Tuning the band gap of TiO2 (Pnma) by biaxial strain in the (100) plane

Goal: find the biaxial strain in the (100) plane that brings the band gap of TiO2 (Pnma) to 2.87 eV within 0.01 eV, using r2SCAN calculations in the unnamed plane-wave code. The settings open to me are -1, 0, +1 and +2 %. Nothing in between can be run.

Starting point: +1 %, with a result of 2.91 eV.

The value is above the target. With only one point I cannot tell which way to move, so I ran a second calculation at +2 %, which gives 2.87 eV.

+2 % meets the target with 2.87 eV, so the search ends after two runs.